At which biaxial strain in the (110) plane does GaInAsP (P-4m2) reach a volume per atom of 23.0 Å³, within 0.1 Å³? PBEsol calculations in VASP 6.6.1 answer this. Runs can be made at -3.6, -2.4, -1.2 and 0 % only.

At 0 %: 24.0 Å³. The current value is too high. As stretching a crystal usually gives it more volume, -1.2 % is the setting to try next. It gives 23.7 Å³. A straight line through the last two runs reaches the target near -4.0 %. The nearest available setting, -3.6 %, gives 23.1 Å³. The result is close enough to 23.0 Å³, so the search is complete after three runs.